**Searching crystals of space group R32 for a target shear modulus**

This exercise looks for a shear modulus of 64 GPa, within 6 GPa, among 11 crystals of space group R32. Candidates are run one after the other with PBEsol in the unnamed plane-wave code. Previous calculations provide the volume per atom of each candidate. The table lists them.

| candidate | volume per atom (Å³) |
|---|---|
| ZnSnO3 | 11.4 |
| GaInSe3 | 23.3 |
| IrRu5 | 13.4 |
| YInO3 | 13.6 |
| Pd5Sn | 15.3 |
| GaInO3 | 11.2 |
| W3P2C | 13.0 |
| GaInS3 | 19.9 |
| Ba2SrPt3Sb3 | 28.0 |
| PtRu5 | 13.6 |
| Ta3PC2 | 12.8 |

Within crystals of space group R32, earlier results show that the shear modulus is mostly lower when the volume per atom is larger. Candidates are chosen with this in mind.

Starting with GaInSe3, we get 18 GPa. The value is too low. GaInS3, with a smaller volume per atom of 19.9 Å³, comes next and gives 28 GPa. The result falls short of the target. We pick a crystal with a smaller volume per atom, YInO3 at 13.6 Å³, and obtain 60 GPa. This is the crystal the search was looking for.